My goal was to find, among 10 crystals of space group P2_1/c that contain oxygen, one whose effective electron mass comes to 1.262 mₑ within 0.040 mₑ. I ran PBE calculations in CP2K for one candidate at a time. The structures themselves come from an earlier relaxation with PBEsol. Earlier calculations give the minimum direct gap for each candidate, as follows:

| candidate | minimum direct gap (eV) |
|---|---|
| CaSc2ZrO6 | 3.32 |
| YScGa2O6 | 2.33 |
| HgPtO2 | 0.94 |
| La2YScO6 | 4.55 |
| SrSc2ZrO6 | 3.06 |
| TaNO | 2.21 |
| PbS2O5 | 3.68 |
| BaSc2ZrO6 | 3.26 |
| YScAl2O6 | 3.31 |
| WO3 | 1.39 |

Earlier results for crystals of space group P2_1/c that contain oxygen show that those with a larger minimum direct gap mostly have a larger effective electron mass, so I used that to guide my choice.

1. The first crystal I calculated was CaSc2ZrO6, which gave 1.406 mₑ.
2. That was too high. I tried SrSc2ZrO6 next, with a minimum direct gap of 3.06 eV, which is smaller, and found 1.270 mₑ.

So this is the crystal I was looking for, and I stopped after two runs.